The question was at which strain along the line at right angles to a shortest lattice vector under uniaxial stress the minimum direct gap of WS2 (single layer) reaches 1.910 eV, within 0.005 eV. We answered it with PBEsol calculations in GPAW 26.7.0. Calculations could be set up at 0, +0.5, +1 and +2 % and at no other settings.

At 0 %, the first calculation gave 1.940 eV. After the first run at the end of the range gave too high a value, the only settings left were on one side of it. We ran +1 % next. The result was 1.885 eV. Following a straight line through the last two points, the target should be reached near +0.55 %. We used +0.5 %, the nearest available setting, and obtained 1.912 eV. The value was within the tolerance, so we stopped after three runs.